The aim is to find, among 14 crystals of space group Cm, one with a band gap of 1.08 eV, within 0.08 eV. Candidates are calculated one by one with PBE in CP2K 2026.2. The crystal structures had been relaxed beforehand with r2SCAN. For all candidates, the mean atomic mass is known beforehand:

```
candidate      mean atomic mass (u)
Ga6As3P2N                        60
Al5In2As6P                       60
GaB5Sb5As                        67
Al3Ga4As7                        63
TaAgW3                          168
MgZrO3                           33
ZrSi2Ge4SnO16                    34
ZrSnPb2Se6                      110
NbW4MoC6                         83
CdSiO3                           38
YSc2Al3N6                        29
HfTi2VO8                         38
TaNbN2                           75
AlGaIn4N6                        53
```

Earlier results for crystals of space group Cm show that those with a higher mean atomic mass mostly have a smaller band gap. This guides the choice.

Run 1 is HfTi2VO8. Its band gap is 0.44 eV. The result falls short of the target. Next is a crystal with a lower mean atomic mass, YSc2Al3N6 (29 u), which gives 1.05 eV. It matches the target of 1.08 eV. Search complete after two runs.